This section searches 8 crystals that contain germanium for a shear modulus of 29 GPa, within 1 GPa. Calculations are done individually with CP2K 2026.2, using rev-vdW-DF2. Values of mean nearest-neighbour distance for each candidate, from earlier calculations, are listed below.

| candidate | structure | mean nearest-neighbour distance (Å) |
|---|---|---|
| GeSe | Pnma | 2.597 |
| GeS | R3m | 2.570 |
| ScGe2SbTe5 | R3m | 2.907 |
| PtGe2 | Pnnm | 2.536 |
| BaGeO3 | cubic perovskite | 2.164 |
| Rb2Ge2I3Cl3 | Pmmm | 2.954 |
| GeSe | R-3m | 2.600 |
| Ge2TeSe | P4/mmm | 2.940 |

In earlier results for crystals that contain germanium, mean nearest-neighbour distance and shear modulus mostly change in opposite directions. Candidates are chosen accordingly. The search starts with GeSe (R-3m), which gives 19 GPa. The result falls short of the target. The next candidate has a smaller mean nearest-neighbour distance: PtGe2 (2.536 Å), which gives 49 GPa. The linear estimate is a mean nearest-neighbour distance of about 2.579 Å. Among the candidates not yet calculated, GeS is closest with 2.570 Å. It gives 29 GPa. This meets the target of 29 GPa, so the search ends with this crystal after three runs.